Search among 12 crystals that contain selenium for one with a band gap of 3.048 eV, with a tolerance of 0.070 eV. The band gap of each candidate is calculated in turn, with HSE06@PBE in GPAW 26.7.0. No relaxation was part of these runs. The structures had already been relaxed with r2SCAN.

Known mean atomic mass for all candidates:

| candidate | structure | mean atomic mass (u) |
|---|---|---|
| SrMgSe2 | P4/mmm | 67.47 |
| Mg6Se5S | Cm | 47.73 |
| Zn2CdSn3Se3S3 | P31m | 77.70 |
| Sn4SeSO6 | R3m | 56.82 |
| Ge2SnTe2Se | Cm | 99.69 |
| CaMg2ZnCd2Se6 | Cm | 71.06 |
| Cs5NaSe3 | P-62m | 102.72 |
| KAuSe | Cmcm | 105.01 |
| Zn5HgSe2S4 | Cm | 67.81 |
| Ca3SeS2 | P-6m2 | 43.89 |
| BeCd3SeS3 | R3m | 65.17 |
| MgZnCd2Se4 | Amm2 | 78.80 |

Within crystals that contain selenium, earlier results mostly pair a higher mean atomic mass with a smaller band gap. The selection follows this. A first calculation on Zn2CdSn3Se3S3 returns 1.347 eV. The result lies below the target, so the search moves to a lower mean atomic mass. Ca3SeS2, at 43.89 u, gives 3.022 eV. This is the crystal we were looking for, so the search stops here.